# Worked example: finding the share of O replaced by S at which Zn5CdO6 (P3m1) reaches a chosen mean nearest-neighbour distance

We want the share of O replaced by S that brings the mean nearest-neighbour distance of Zn5CdO6 (P3m1) to 1.956 Å, with a tolerance of 0.020 Å. To find it, we run calculations with LDA in CP2K at several settings. Only the settings 0, 33.3, 50, 83.3 and 100 % are open to us, so we work with these.

As a starting point we take 33.3 %, which gives 2.032 Å. That is too high. From one run we cannot tell which way to go, so we try 50 % next. It gives 2.062 Å. The last step went the wrong way, so we try 0 %, on the other side. This gives 1.963 Å. That is close enough to the target of 1.956 Å, and we can stop.